A search was made for the thickness of a film with (11-20) faces at which the ionisation energy of Zn3HgS4 (P3m1) equals 6.156 eV to within 0.020 eV, using PBE+D3(BJ) as implemented in CP2K 2026.2. All calculations start from geometries that had been relaxed with PBEsol. Calculations are available only at 3.9, 5.8, 7.7 and 9.6 Å, so the search is confined to these settings.

A first run at 5.8 Å produces 6.052 eV.

Since the value falls short of the target and one run gives no indication of direction, the next calculation is placed at 7.7 Å, yielding 5.953 eV.

The value moved away from the target, and the search therefore turns to 3.9 Å, on the opposite side, yielding 6.166 eV.

This is close enough to the target of 6.156 eV, and the search ended after three runs.

The runs described above are listed in the following table in the order in which they were carried out.

```
thickness (Å)  ionisation energy (eV)
5.8                             6.052
7.7                             5.953
3.9                             6.166
```